Searching among crystals of space group P6_3mc for a crystal with a chosen minimum direct gap

The aim is to find which of 10 crystals of space group P6_3mc has a minimum direct gap of 1.365 eV, within 0.030 eV, calculating one candidate at a time with r2SCAN in VASP. All structures come from an earlier relaxation with r2SCAN+D3(BJ).

Each candidate comes with a known mean atomic mass, listed here.

| candidate | mean atomic mass (u) |
|---|---|
| GaInSeS | 73.9 |
| SnO2 | 50.2 |
| MoTeSe | 100.8 |
| GaSe | 74.3 |
| SnSeS | 76.6 |
| In2SbI | 119.6 |
| In2TeSe | 109.1 |
| SnS2 | 60.9 |
| WTeSe | 130.1 |
| GePBr | 61.2 |

For crystals of space group P6_3mc, earlier results indicate that minimum direct gap mostly falls where mean atomic mass is higher. The search uses this to pick candidates.

Starting with SnO2, the calculation gives 2.391 eV. Since the result is too high, MoTeSe is chosen next for its higher mean atomic mass of 100.8 u, and it gives 1.315 eV. Too low. Next is GaSe, whose mean atomic mass of 74.3 u is lower, with a result of 1.424 eV. Since the result is above the target, SnSeS is chosen next for its higher mean atomic mass of 76.6 u. Its result is 1.369 eV. That matches 1.365 eV closely enough, so the search stops after four runs.